I searched for the shear strain between [110] and [001] at which the product of resistivity and mean free path of Pt (fcc) comes to 3.56 ×10⁻¹⁶ Ω m², with a tolerance of 0.01 ×10⁻¹⁶ Ω m², running PBEsol in the unnamed code. I can only run the calculations at 0, +1.2, +2.4 and +3.6 %, so the answer has to come from one of those settings.

I started at 0 % and got 3.42 ×10⁻¹⁶ Ω m². A run at one limit of the range gave a value that is too low. The search can only move inward from there. Next comes +2.4 %, with a result of 3.53 ×10⁻¹⁶ Ω m². A linear estimate from the last two runs gives roughly +3.1 %, so the next run was at +3.6 %, the closest I can do, with 3.56 ×10⁻¹⁶ Ω m². Since this is within the tolerance, I ended the search here.